At which biaxial strain in the (001) plane does the in-plane stress of Nb2W2Mo (Cm) come to −10.206 GPa, within 1.000 GPa? This is found out here by a series of calculations with PBEsol, carried out in GPAW. Calculations can be run only at the following settings: -3, -1.5, +1.5 and +3 %.

First, the calculation is run at +3 %, giving 10.945 GPa. A value that is too high has been obtained. As more stretching needs more tensile stress, the next run is made at +1.5 %. This run yields 5.664 GPa. A straight line through the last two runs reaches the target at about −3.0 %. The nearest setting available is −3 %, where −10.617 GPa is obtained. The difference from the target, −10.206 GPa, is now within the tolerance, so the search can be ended.